The aim is to find, among 17 films with (10-10) faces, one with a surface energy of 1.99 J/m², within 0.10 J/m². We calculate the surface energy for one candidate at a time with MACE-MPA-0 in MACE. Here is the mean nearest-neighbour distance for each candidate, taken from earlier calculations.

```
candidate,crystal structure,film,mean nearest-neighbour distance (Å)
LiC6(10-10),P6/mmm,11.2 Å,1.511
Al3Cu2(10-10),P-3m1,7.2 Å,2.485
CdTe(10-10),wurtzite,8.1 Å,2.807
AlInCu2O4(10-10),P-3m1,13.3 Å,1.906
LiGaPb2O6(10-10),P-31m,14.0 Å,1.996
Sc2VN3(10-10),P-3m1,10.5 Å,2.062
VP(10-10),NiAs type,5.4 Å,2.372
CrPtSb2(10-10),P-3m1,10.7 Å,2.733
VN(10-10),NiAs type,4.8 Å,2.005
CdPbTe2(10-10),R-3m,7.8 Å,2.929
MnPtTe2(10-10),P-3m1,3.7 Å,2.777
LiAlO2(10-10),R-3m,8.2 Å,1.891
TaN(10-10),NiAs type,5.1 Å,2.126
Sc2InN3(10-10),P-3m1,5.6 Å,2.029
WN(10-10),NiAs type,9.8 Å,2.140
AlNi(10-10),R-3m,6.3 Å,2.430
Mg3Te2Se(10-10),P6_3mc,3.9 Å,2.624
```

Among films with (10-10) faces, a larger mean nearest-neighbour distance has mostly gone with a lower surface energy in earlier results, and the search uses that as a guide. The first candidate is Al3Cu2(10-10), with a surface energy of 1.31 J/m². The result is below the target, so the next candidate should have a smaller mean nearest-neighbour distance. WN(10-10), with 2.140 Å, comes out at 1.67 J/m². A straight line through the last two results puts the target at a mean nearest-neighbour distance of about 1.833 Å. Of the crystals left, LiAlO2(10-10) comes nearest (1.891 Å) and gives 3.13 J/m². From the last two results, a straight line suggests a mean nearest-neighbour distance of roughly 2.085 Å. We try Sc2VN3(10-10) (2.062 Å), the nearest remaining, and get 1.97 J/m². This crystal is the one we were after, and the search ends.